# Crystals that contain tellurium: locating a crystal by its elastic constant C11

Calculations with PET-MAD-S 1.6+D3(BJ) in UPET, done one candidate at a time, were used to find which of 12 crystals that contain tellurium has an elastic constant C11 of 84.3 GPa, within 1.0 GPa. For reference, here is the mean nearest-neighbour distance of every candidate, taken from earlier calculations:

```json
[
  {"candidate": "Sn4Te3SeS4", "structure": "P3m1", "mean nearest-neighbour distance (Å)": 2.70},
  {"candidate": "CdTe", "structure": "wurtzite", "mean nearest-neighbour distance (Å)": 2.82},
  {"candidate": "In4TeSe2S", "structure": "R3m", "mean nearest-neighbour distance (Å)": 2.67},
  {"candidate": "ZnTe", "structure": "wurtzite", "mean nearest-neighbour distance (Å)": 2.63},
  {"candidate": "HgTe", "structure": "wurtzite", "mean nearest-neighbour distance (Å)": 2.83},
  {"candidate": "Hg2TeSe", "structure": "R3m", "mean nearest-neighbour distance (Å)": 2.71},
  {"candidate": "Cd2TeSe", "structure": "P3m1", "mean nearest-neighbour distance (Å)": 2.69},
  {"candidate": "MgCd4Te3Se2", "structure": "R3m", "mean nearest-neighbour distance (Å)": 2.69},
  {"candidate": "In3CuP2Te2", "structure": "P-4m2", "mean nearest-neighbour distance (Å)": 2.56},
  {"candidate": "Zn2Cd3Te3S2", "structure": "R3m", "mean nearest-neighbour distance (Å)": 2.56},
  {"candidate": "Bi5SbTe6", "structure": "P3m1", "mean nearest-neighbour distance (Å)": 3.08},
  {"candidate": "CdAg2SnTe4", "structure": "I-42m", "mean nearest-neighbour distance (Å)": 2.78}
]
```

For crystals that contain tellurium, previous results show a trend: larger mean nearest-neighbour distance, mostly lower elastic constant C11. The choice of candidates follows it.

I started with CdAg2SnTe4. Result: 49.7 GPa.

Too low, so next a crystal with a smaller mean nearest-neighbour distance: In3CuP2Te2 (2.56 Å), which gives 95.8 GPa.

A linear estimate through the last two runs gives about 2.61 Å in mean nearest-neighbour distance. The closest candidate not yet run is ZnTe, at 2.63 Å. It gives 84.4 GPa.

That is close enough to 84.3 GPa to be within the tolerance, so this crystal is the one sought.